Which of these 12 crystals that contain titanium has a mean nearest-neighbour distance of 2.500 Å, give or take 0.020 Å? We go through them one by one, computing the mean nearest-neighbour distance with PBEsol in VASP. The table below gives the mean atomic mass, which we already have for each candidate.

```
candidate          mean atomic mass (u)
TiAlPtRu (P4mm)                   92.75
ScTi3C4 (Cmmm)                    29.58
TiSnS4 (P-4m2)                    49.14
TiCdSb2 (R3m)                    100.95
TiRu (WC type)                    74.47
Hf2TiIrSi4 (Pm)                   88.68
HfTi3C2N2 (Pmm2)                  46.77
TiRu2 (I4/mcm)                    83.34
TiMoN (P2_1/c)                    52.61
TiVB2 (Amm2)                      30.11
Pr2TiNiO6 (Fm-3m)                 48.44
MgTi2ZnO6 (R3)                    28.14
```

For crystals that contain titanium, earlier results show that the mean atomic mass and the mean nearest-neighbour distance mostly rise together, with a higher mean atomic mass going along with a larger mean nearest-neighbour distance, and that guides the search.

First up is ScTi3C4, which gives 2.160 Å.

We're below the target, so we pick TiSnS4, whose mean atomic mass of 49.14 u is higher. That gives 2.439 Å.

A straight line through the last two results puts the target at a mean atomic mass of about 53.42 u. Among the candidates left, TiMoN comes nearest with 52.61 u, and it gives 2.024 Å.

The result for TiMoN moved away from the target, against the rule of thumb, so the mean atomic mass isn't the whole story. Still, the search goes on. Since that is too low, TiAlPtRu, with a higher mean atomic mass of 92.75 u, is next. Result: 2.625 Å.

The linear estimate from the last two results is a mean atomic mass of about 84.40 u. Of those left, TiRu2 is nearest, with 83.34 u, and it comes out at 2.516 Å.

That settles it: this crystal is the one we were looking for.